The aim was to find the biaxial strain in the (010) plane at which the in-plane stress of TiNiPt2Si4 (Pm) reached 1.7 GPa, within 0.4 GPa. This was answered with PBEsol calculations in VASP. No runs were possible between or beyond the listed settings, which were -2, -1, +1 and +2 %.

The first run, at −2 %, gave −3.8 GPa.

The value so far was too low. Since more stretching needs more tensile stress, the next run used +1 %, which gave 1.7 GPa.

That met the target of 1.7 GPa within the tolerance, so the search stopped.